### Screening crystals of space group F222 by density of states near the Fermi level

The aim was to find, among 13 crystals of space group F222, one whose density of states near the Fermi level is 0.45 states/eV per atom to within 0.01 states/eV per atom, calculating candidates one after another with PBEsol in Quantum ESPRESSO. The mean nearest-neighbour distance of every candidate is available from earlier calculations and is collected here.

\begin{tabular}{lr}
\hline
candidate & mean nearest-neighbour distance (Å) \\
\hline
Zn2CuAuSi2 & 2.486 \\
TiTaSi2Ge2 & 2.569 \\
GeSn5 & 2.928 \\
ZrTiSi4 & 2.587 \\
TiNbSi4 & 2.532 \\
AlIn2Sb2As & 2.805 \\
TiWSi2Ge2 & 2.549 \\
Mg2CuAuSi2 & 2.624 \\
SnPb & 3.093 \\
TiSiGe & 2.571 \\
TiTaSi4 & 2.530 \\
GeSn & 2.776 \\
ZrTiSi2Ge2 & 2.627 \\
\hline
\end{tabular}

Among crystals of space group F222, a larger mean nearest-neighbour distance has mostly gone with a higher density of states near the Fermi level in earlier results, and this guides which candidate to try.

Starting with TiTaSi2Ge2, we obtain 0.28 states/eV per atom.

Since the result is too low, we chose GeSn5, whose mean nearest-neighbour distance is larger at 2.928 Å, and obtained 0.44 states/eV per atom.

This is within the tolerance, so the crystal sought has been found after two runs.